At which pressure does the lattice parameter a of Si4Ge4PbC (R3m) come to 3.4882 Å, within 0.0060 Å? Calculations with GFN1-xTB in tblite 0.8.0 are used to answer this. The available settings are limited to 0, 2, 4 and 6 GPa.

The initial run is at 2 GPa. It gives 3.5563 Å. The next run uses 4 GPa and gives 3.5179 Å. It was chosen because the value so far is too high and pressure usually shortens the lattice parameters. Fitting a straight line to the last two results puts the target near 5.5 GPa. The run is made at 6 GPa, the nearest available setting, giving 3.4842 Å. With this result the target of 3.4882 Å is met within the tolerance, after three runs in total.